# A target density among crystals of space group P4/mmm

Among 12 crystals of space group P4/mmm, we search for one with a density of 8.791 g/cm³ within 0.200 g/cm³. Candidates are computed one by one using PBE in VASP.

Below, the candidates are listed with their known mean atomic mass.

| candidate | mean atomic mass (u) |
|---|---|
| AlFeBi2O6 | 59.68 |
| HfTaN2 | 96.86 |
| Zn4P2S | 50.79 |
| Mg6Cd2CN | 39.67 |
| La2TiBiO6 | 63.07 |
| TiAl2Cu | 41.34 |
| Ba2VAlO6 | 44.86 |
| Ti4Co5Ni | 54.48 |
| NaTiNb2O6 | 35.27 |
| ScCr2CuS4 | 42.59 |
| InNi2Sb | 88.49 |
| CsInSn2O6 | 58.11 |

The choice of candidates relies on a trend from earlier results for crystals of space group P4/mmm: a higher mean atomic mass mostly goes with a higher density.

The first candidate, TiAl2Cu, gives a density of 4.652 g/cm³.

Next is AlFeBi2O6, whose mean atomic mass of 59.68 u is higher. Its result is 8.875 g/cm³.

With this, the crystal sought is found after two runs.